Mg5Zn3O8 (R3m): minimum direct gap against biaxial strain in the (0001) plane

Target: minimum direct gap of Mg5Zn3O8 (R3m) at 1.80 eV ± 0.01 eV. Variable: biaxial strain in the (0001) plane. Method PBE, program VASP. Runs are available only at -1, -0.5, 0, +0.5 and +1 %.

At 0 %: 1.84 eV. Value too high. Probe at -1 % to find the direction: 1.89 eV. Estimate by straight line: +0.80 %. Next run at +1 %: 1.78 eV. A line through the last two results gives about +0.64 %. Nearest setting is +0.5 %, result 1.81 eV. This is within the tolerance around the target of 1.80 eV, so the search ends here after four runs.